## Finding the biaxial strain in its plane that gives MgCdH4O4 (single layer) a wanted ionisation energy

We want the ionisation energy of MgCdH4O4 (single layer) to be 4.357 eV, within 0.010 eV, and vary the biaxial strain in its plane to get there. The calculations use LDA in GPAW. Before these calculations, the structures had been relaxed with r2SCAN. The calculations are limited to 0, +1, +2 and +4 %, and no other settings are possible.

Run 1 is at +2 %. It gives 4.482 eV.

Too high. One run alone does not tell which way to move, so a second run follows at +4 %, giving 4.592 eV.

A linear estimate through the two latest runs points to about -0.3 %. Taking the nearest setting, 0 %, we obtain 4.361 eV.

This is within the tolerance, so the search stops here.